The question is at which biaxial strain in the (100) plane the band gap of Hf2SiSnO8 (I-4m2) comes to 3.09 eV to within 0.04 eV. It is answered by calculations with PBE in CP2K. Calculations can be carried out at the following settings only: -2, -1, 0, +1 and +2 %.

Run 1, at 0 %, gives 3.43 eV. The result lies above the target. A single run cannot indicate the direction of change, so a second is made at −1 %, returning 3.57 eV. Estimate (straight line through the last two runs): about +2.4 %. Next run at +2 %, nearest available. Result: 2.97 eV. Drawing a straight line through the two latest results puts the target near +1.4 %, so the next run is at +1 %. It gives 3.18 eV. At this point the search stops without success. The results for the adjacent settings +1 % and +2 % lie on either side of the target of 3.09 eV, but neither is within the tolerance. Setting +1 % is the closer, with 3.18 eV. Drawing a straight line between the two results gives about +1.4 % for the target.